**Finding the pressure that gives Ni4B3 (Pnma) a chosen mean nearest-neighbour distance**

At what pressure is the mean nearest-neighbour distance of Ni4B3 (Pnma) equal to 1.9730 Å, within 0.0009 Å? r2SCAN calculations in VASP give the answer. The search is limited to 0, 3, 6 and 9 GPa, as runs at other settings are not possible.

First run: 0 GPa, result 1.9849 Å. The value so far is too high. Since pressure usually brings the atoms closer together, the next setting is 6 GPa. It gives 1.9735 Å. This meets the target of 1.9730 Å within the tolerance, and the search ends after two runs.